At which strain along [010] under uniaxial stress does the volume per atom of CoSb2 (Pnnm) reach 20.29 Å³, within 0.01 Å³? Calculations with PET-MAD-S 1.6 in UPET answer this. For this question the available settings are -1, 0, +1 and +2 %. No other values can be computed.

The result of the first run, at +2 %, is 20.37 Å³. Here the value is too high, and stretching a crystal usually gives it more volume. This points to 0 % as the next setting, which yields 20.21 Å³. Following a straight line through the last two runs, the target lies near +1.0 %. The next run uses +1 %, the nearest setting, and gives 20.28 Å³. The target, 20.29 Å³, is reached within the tolerance, so the search ends.